# Tuning the density of states near the Fermi level of Ta (bcc) by biaxial strain in the (110) plane

The question is which biaxial strain in the (110) plane gives Ta (bcc) a density of states near the Fermi level of 1.34 states/eV per atom, within 0.01 states/eV per atom. Runs at several settings with PBEsol in GPAW answer it. For reference, the available settings are 0, +1.5, +3 and +4.5 %, and no others.

At +1.5 %, the first calculation yields 1.37 states/eV per atom.

Since the result is too high and the direction is not yet known, the next run is at 0 %. It yields 1.33 states/eV per atom.

This lies within the tolerance, so the search ends after two runs.